We look among 15 films that contain selenium for one whose electron affinity equals 5.77 eV to within 0.05 eV. Each candidate in turn receives an LDA calculation in VASP. Earlier calculations give the band gap of each candidate, as the following table lists.

| candidate | crystal structure | film | band gap (eV) |
|---|---|---|---|
| Ge2SnTe2Se(11-20) | P3m1 | 4.1 Å | 0.590 |
| PdPtSe2S2(001) | P2_1/c | 5.6 Å | 0.817 |
| Pb3TeSeS(11-20) | P3m1 | 8.6 Å | 0.935 |
| BeSe(110) | zinc blende | 9.0 Å | 2.013 |
| Cd2SeS(110) | P4/mmm | 5.5 Å | 0.556 |
| PbSe(110) | rock salt | 13.1 Å | 0.669 |
| Cd2TeSe(11-20) | P3m1 | 4.4 Å | 2.132 |
| ScIn3Te2Se2(100) | – | 8 Å, Se at the surface | 0.818 |
| TaSeN(010) | P2_1/c | 5.7 Å | 0.410 |
| ZnSe(110) | zinc blende | 5.9 Å | 1.820 |
| Bi2SeO2(101) | I4/mmm | 3.7 Å | 1.655 |
| K2Se3(110) | Cmc2_1 | 12.0 Å | 0.881 |
| Pb5SeS4(110) | I4/mmm | 8.8 Å | 0.684 |
| MgSnSeS(11-20) | R3m | 5.9 Å | 1.580 |
| MgSe(001) | rock salt | 5.4 Å | 2.396 |

The choice of the next candidate follows a trend seen in earlier results for films that contain selenium: a larger band gap mostly comes with a smaller electron affinity.

For K2Se3(110), our first candidate, the calculation yields 3.54 eV. Too low a value calls for a smaller band gap. With 0.556 eV, Cd2SeS(110) fits, and its calculation yields 4.88 eV. This result is too low, so we turn to a crystal with a smaller band gap: TaSeN(010), whose band gap is 0.410 eV. It gives 5.80 eV. This crystal matches the target 5.77 eV and ends the search after three runs.